**Search among crystals of space group P6/mmm for a target bulk modulus**

Among 13 crystals of space group P6/mmm, a crystal is sought whose bulk modulus is 46 GPa, within 5 GPa. Each candidate is calculated in turn with MACE-MPA-0, using MACE. Earlier calculations give the mean nearest-neighbour distance of each candidate, listed below.

```
candidate   mean nearest-neighbour distance (Å)
TiCu2                                     2.504
NbCo6Ge6                                  2.438
LuAl5                                     2.780
CaZrNi6Si4                                2.437
Sc                                        3.036
In2Ni3Ag                                  2.636
TlSb2                                     3.252
FeCoSn2                                   2.624
NdMn6Si6                                  2.477
YAlCo3Si                                  2.428
BaLi9Co2                                  2.659
FeNiSn2                                   2.650
NbIr6Ge6                                  2.558
```

Previous calculations on crystals of space group P6/mmm show a tendency for the bulk modulus to be lower when the mean nearest-neighbour distance is larger, and this informs the selection.

First, NbCo6Ge6 is calculated, giving 176 GPa. Since the result is too high, LuAl5 is chosen next for its larger mean nearest-neighbour distance of 2.780 Å. The result is 79 GPa. As the value is above the target, Sc is tried next, having a larger mean nearest-neighbour distance (3.036 Å). It yields 49 GPa. This crystal is the one sought, and the search ends here.